For KIO3 (R3m), the biaxial strain in the (10-10) plane is sought at which the density equals 4.098 g/cm³ within 0.007 g/cm³. The search uses rev-vdW-DF2 as implemented in VASP. The available runs are restricted to -0.8, 0, +0.8 and +1.6 %.

A first calculation at +0.8 % returns 4.056 g/cm³. It is known that stretching a crystal usually lowers its density. With the present value too low, the search therefore moves to -0.8 %, which returns 4.143 g/cm³.

The last two points, joined by a straight line, meet the target at around +0.03 %. Taking the nearest available setting, 0 %, the result is 4.101 g/cm³. This run, at 0 %, gives 4.101 g/cm³, which is close enough to 4.098 g/cm³. The search took three runs.